Screening crystals of three elements for a target transverse speed of sound

The task is to find, among 15 crystals of three elements, a crystal with a transverse speed of sound of 0.82 km/s to within 0.10 km/s. Each candidate is calculated in turn with PET-MAD-S 1.6 in UPET.

Values of the mean nearest-neighbour distance from earlier calculations are available for all candidates and appear in the table that follows.

| candidate | structure | mean nearest-neighbour distance (Å) |
|---|---|---|
| Mg3ZnSe4 | R-3m | 2.710 |
| Hf3Si3N8 | R-3m | 1.883 |
| Tl3SbTe3 | R3m | 3.052 |
| Ga2AsCl | Pmn2_1 | 2.423 |
| Y3ZnN | Pm-3m | 2.581 |
| MgAgF3 | cubic perovskite | 2.115 |
| In2CN | P4/mmm | 2.350 |
| TiWN2 | Pmm2 | 2.149 |
| Li2In2Ag | R3m | 2.833 |
| Al4AsP3 | P-4m2 | 2.387 |
| Si3Ge5Sn4 | Cm | 2.479 |
| GaB2P3 | Imm2 | 2.035 |
| TaNbRu6 | P4/mmm | 2.739 |
| TaNb3W4 | Cmmm | 2.751 |
| Al4RhRu3 | Im-3m | 2.582 |

Previous results for crystals of three elements suggest that their transverse speed of sound mostly falls as the mean nearest-neighbour distance rises, being lower where the mean nearest-neighbour distance is larger. This relation guided which candidates were tried.

The search starts with TaNbRu6, for which the transverse speed of sound is 2.62 km/s.

To bring the result down, we choose a crystal with a larger mean nearest-neighbour distance, Tl3SbTe3 at 3.052 Å, which gives 0.85 km/s.

The search thus ends with this crystal as the one that was sought.